# Finding a crystal with a given minimum direct gap among crystals of space group P4mm

We look for a crystal among 14 crystals of space group P4mm whose minimum direct gap is 2.333 eV, to within 0.090 eV. Candidates are calculated one by one with PBEsol in VASP 6.6.1. Earlier calculations provide the volume per atom for all candidates. They are collected here.

```
candidate   volume per atom (Å³)
SrHfSe3                     27.8
Ca2TiSnO6                   12.5
TaNb2SbO10                  18.7
TaNb2PO10                   16.6
Rb2Cu2TeSe                  26.2
TiGeO3                      12.3
Th2PIO2                     21.0
PbTiO3                      12.6
NaTi2BiO6                   12.2
Ba3ZrTi2O9                  13.4
ScBiO3                      14.2
BaZrS2F2                    17.3
SrTiPb2O6                   14.0
TaNb2AsO10                  17.5
```

We rely on a trend seen in earlier results for crystals of space group P4mm. Those with a larger volume per atom mostly have a smaller minimum direct gap.

First we calculate TaNb2AsO10, which gives 0.926 eV.

The value lies below the target. The next candidate, NaTi2BiO6, has a smaller volume per atom of 12.2 Å³ and yields 2.393 eV.

So this is the crystal that was looked for, and no further candidates need to be checked.